# Screening crystals that contain yttrium by mean nearest-neighbour distance

The task is to find, among 11 crystals that contain yttrium, one with a mean nearest-neighbour distance of 2.8013 Å ± 0.0400 Å. Candidates are calculated one by one with LDA in GPAW.

The candidates and their known mean atomic mass are as follows:

| candidate | structure | mean atomic mass (u) |
|---|---|---|
| YAgS2 | R-3m | 65.2 |
| YTi2Ga4 | I4/mmm | 66.2 |
| LaYSc2O6 | P-3m1 | 41.4 |
| Y4O | Pm-3m | 74.3 |
| Y2CN2O2 | P-3m1 | 35.7 |
| Y3PbC | Pm-3m | 97.2 |
| RbYS2 | R-3m | 59.6 |
| LuY3Pt4Sb4 | P-43m | 142.4 |
| Y2MnNiO6 | P-3m1 | 38.7 |
| LuYV2O8 | I-4m2 | 41.1 |
| YP | rock salt | 59.9 |

Earlier results on crystals that contain yttrium give a trend. Where the mean atomic mass is higher, the mean nearest-neighbour distance is mostly larger. The choice of candidate follows it. The search starts with YTi2Ga4, whose mean nearest-neighbour distance is 2.6614 Å. The result is below the target, so a crystal with a higher mean atomic mass comes next. This is Y4O, with 74.3 u. Its result is 2.6063 Å. The rule of thumb fails for Y4O, since the result moved away from the target. More than the mean atomic mass plays a role. The search goes on. Being below the target, this calls for a candidate with a higher mean atomic mass. Y3PbC, at 97.2 u, gives 2.6016 Å. The result for Y3PbC moved away from the target, against the rule of thumb. So the mean atomic mass is not all that counts. The search goes on. Because the result was too low, I looked for a higher mean atomic mass and chose LuY3Pt4Sb4 at 142.4 u. I got 2.7835 Å. This meets the target. LuY3Pt4Sb4 has 2.7835 Å, against 2.8013 Å.